## Searching among films that contain nitrogen for a wanted ionisation energy

In this part I wanted to find out which of 11 films that contain nitrogen has an ionisation energy of 6.088 eV, within 0.200 eV. I calculated the ionisation energy for one candidate at a time with PBE0@PBE in GPAW 26.7.0. For the geometry of each crystal I used structures relaxed earlier with PBEsol. I started from earlier calculations of the band gap, which I collected for all candidates in this table:

```
candidate         crystal structure                     film  band gap (eV)
InAlN2(110)                   I-42d                   10.0 Å           2.80
Al5InN6(010)                   C2/m                   13.3 Å           2.14
Ga2BN3(10-10)                     –    8 Å, B at the surface           4.03
MgGeN2(11-20)                  P3m1                    9.6 Å           2.78
AlNO4(100)                     P2_1                   11.6 Å           4.67
Ba3GaN3(0001)                P6_3/m                   11.4 Å           2.21
TaNO(001)                    P2_1/c                   10.2 Å           3.76
SiGeN2O(100)                   P2_1                   19.2 Å           5.23
Si2Ge2PN3O2(100)                  –   10 Å, P at the surface           3.73
Li4HN(001)                        –  10 Å, Li at the surface           2.56
GaAlN2(110)                  P4/mmm                   18.6 Å           2.70
```

Among films that contain nitrogen, a larger band gap mostly goes with a higher ionisation energy, according to earlier results. This helped me decide which candidate to try. The first candidate I calculated was SiGeN2O(100), and its ionisation energy came out as 8.171 eV. Because the result was too high, I looked for a smaller band gap and chose TaNO(001) at 3.76 eV. I got 8.031 eV. Since the result was above the target, I moved to a smaller band gap and tried Li4HN(001) (2.56 eV), which gave 3.603 eV. Because the result was too low, I looked for a larger band gap and chose Si2Ge2PN3O2(100) at 3.73 eV. I got 6.719 eV. The value was too high. I therefore picked MgGeN2(11-20), with a smaller band gap of 2.78 eV, and got 6.090 eV. So this is the crystal I was searching for, and I stopped at this point.